This section finds the pressure that gives Li2P3 (C2/m) a mean nearest-neighbour distance of 2.240 Å, within 0.003 Å. All runs used PET-OMat-S+D3(BJ) as implemented in UPET 0.3.1. Only 0, 1.5, 3, 4.5 and 6 GPa are available as settings for the runs.

The run at 6 GPa gives 2.198 Å. It is known that pressure usually brings the atoms closer together. The result so far was too low, so the next setting was 4.5 GPa. This gave 2.211 Å. From a straight line through the last two results, the target lies at about 1.2 GPa. At 1.5 GPa, the closest setting, the value is 2.242 Å. The target was 2.240 Å, and this result is within the tolerance. The search ended after three runs.